Locating a target minimum optical phonon frequency among crystals of space group P3m1

For a set of 13 crystals of space group P3m1, a candidate with a minimum optical phonon frequency of 194 cm⁻¹, within 5 cm⁻¹, was sought. The calculations were performed with VASP and PBEsol, one candidate at a time.

The following table lists the candidates together with their volume per atom, taken from earlier calculations.

| candidate | volume per atom (Å³) |
|---|---|
| In3Sb2P | 31.4 |
| Cd4TeSeS2 | 27.8 |
| Cu2BrCl | 20.2 |
| AlGa2N3 | 11.1 |
| BSbN2 | 10.6 |
| CaHfS3 | 21.3 |
| Sn2SbI | 37.4 |
| GaAuAsP | 21.5 |
| AlB3N4 | 7.0 |
| CuAg2Sn | 17.6 |
| GaIn2As2N | 21.8 |
| SrSnCO | 18.6 |
| HfZnN2 | 11.8 |

Among crystals of space group P3m1, a larger volume per atom has been found in earlier results to go mostly with a lower minimum optical phonon frequency, and the selection was guided accordingly.

Initially, Sn2SbI was calculated, and its minimum optical phonon frequency was found to be 55 cm⁻¹. As the value was too low, HfZnN2 was taken next because of its smaller volume per atom of 11.8 Å³. A value of 92 cm⁻¹ was obtained. This result is too low, so a crystal with a smaller volume per atom was chosen next: AlB3N4, whose volume per atom is 7.0 Å³. It gave 197 cm⁻¹. This crystal matches the target of 194 cm⁻¹ within the tolerance and was accordingly taken as the result of the search.